We look for the share of Se replaced by Te that brings the shear modulus of CaSe (rock salt) to 35 GPa, with a tolerance of 1 GPa, using PBEsol calculations in Quantum ESPRESSO 7.5. The runs are restricted to 0, 25, 50, 75 and 100 %, and no other settings can be used.

Starting at 50 %, we obtain 29 GPa. That value is too low, but a single run does not show in which direction to move. A second run at 75 % gives 27 GPa.

The value moved away from the target. Trying 25 %, on the other side, gives 32 GPa. The direction was right but the step too short, so we continue to 0 %, which gives 35 GPa. The target of 35 GPa is met within the tolerance, and the search ends here.